Runs in GPAW with LDA are used to find the strain along [0001] under uniaxial stress at which the band gap of ZnS (P6_3mc) comes to 1.890 eV, to within 0.007 eV. Geometries come from an earlier relaxation with PBEsol. Calculations are limited to -1, 0, +1 and +2 %.

First run at 0 %: the result is 2.003 eV.

Too high. The direction is not yet known, so a second run is made at +1 %. It gives 1.948 eV.

Drawing a straight line through the last two results puts the target near +2.1 %. At +2 %, the nearest available, the value is 1.885 eV.

That is within the tolerance, so the search ends here.

The runs so far, listed in the order in which they were carried out.

```
strain (%),band gap (eV)
0,2.003
1,1.948
2,1.885
```